Films that contain germanium with a given ionisation energy

Which of 12 films that contain germanium has an ionisation energy of 8.0 eV, within 0.1 eV? The ionisation energy is calculated for one candidate at a time with PBE in GPAW.

For each candidate, the mean nearest-neighbour distance from earlier calculations is as follows.

| candidate | crystal structure | film | mean nearest-neighbour distance (Å) |
|---|---|---|---|
| ZnGeP2(110) | I-42d | 3.9 Å | 2.279 |
| GeSnO4(100) | P-42_1m | 4.7 Å | 1.826 |
| GeO2(100) | rutile | 4.5 Å | 1.845 |
| Ge3TeSeS(010) | Cm | 6.0 Å | 2.484 |
| Ge2SnTe2Se(11-20) | P3m1 | 6.3 Å | 2.673 |
| SiGeO4(100) | Cmmm | 12.3 Å | 1.791 |
| GeSn2C(11-20) | R3m | 6.0 Å | 2.213 |
| GeSe2(110) | I-42d | 12.9 Å | 2.346 |
| ZnGeN2(100) | Pna2_1 | 8.3 Å | 1.860 |
| SiGePbC(11-20) | R3m | 3.9 Å | 2.053 |
| Ge2TeS(010) | Cm | 16.1 Å | 2.532 |
| Ge4Cl(0001) | – | 13 Å, H-capped, Cl at the surface | 2.366 |

Earlier results for films that contain germanium show that those with a larger mean nearest-neighbour distance mostly have a lower ionisation energy, which guides the choice of candidates.

Calculation begins with Ge2SnTe2Se(11-20), whose ionisation energy is 4.9 eV.

Too low, so the search turns to a smaller mean nearest-neighbour distance, choosing SiGePbC(11-20) (2.053 Å), which gives 4.7 eV.

With SiGePbC(11-20) the result moved away from the target, so mean nearest-neighbour distance is an imperfect guide. Since the value is too low, SiGeO4(100) follows, with its smaller mean nearest-neighbour distance of 1.791 Å. The result is 8.0 eV.

This crystal is therefore the one sought, and the search ends.